The task is to find which of 10 crystals of space group C2/m that contain molybdenum has a volume per atom of 16.47 Å³, within 0.30 Å³. The volume per atom is calculated for one candidate at a time, with PBE in CP2K.

The table below lists the known mean atomic mass of each candidate.

| candidate | mean atomic mass (u) |
|---|---|
| WMo3N2 | 83.28 |
| Hf2WMoN4 | 86.60 |
| TiMo5N6 | 50.97 |
| W3Mo2 | 148.68 |
| Ti2V2WMo | 79.57 |
| Zr2V2WMo | 94.02 |
| ZrHf2MoC4 | 74.02 |
| HfMo5N6 | 61.86 |
| Ta2Mo2CN3 | 75.98 |
| FeMoB8 | 23.83 |

The choice of candidates is guided by earlier results. For crystals of space group C2/m that contain molybdenum, those with a higher mean atomic mass mostly have a larger volume per atom.

A first calculation for TiMo5N6 yields a volume per atom of 10.10 Å³. This result is too low. A crystal with a higher mean atomic mass is therefore next. This is Zr2V2WMo, with a mean atomic mass of 94.02 u. It gives 17.66 Å³. A straight line through the last two results puts the target at a mean atomic mass of about 87.24 u. Among the remaining candidates, Hf2WMoN4 comes nearest, at 86.60 u. It gives 10.90 Å³. The search ends without a match. The results so far place the wanted mean atomic mass between 86.60 u and 94.02 u. None of the untried candidates has a mean atomic mass in that range. The closest result is that of Zr2V2WMo, at 17.66 Å³. The search used three runs in total.